The question: at which biaxial strain in the (0001) plane does the density of GeSiC2 (P-6m2) reach 3.639 g/cm³, within 0.006 g/cm³? We answer it with LDA calculations in GPAW. The available settings are -0.75, 0, +0.75 and +1.5 %. No other values can be run.

Starting at 0 % gives 3.594 g/cm³.

We try −0.75 % next, because the value is too low and stretching a crystal usually lowers its density. The run gives 3.638 g/cm³.

That is close enough to 3.639 g/cm³. We stop here.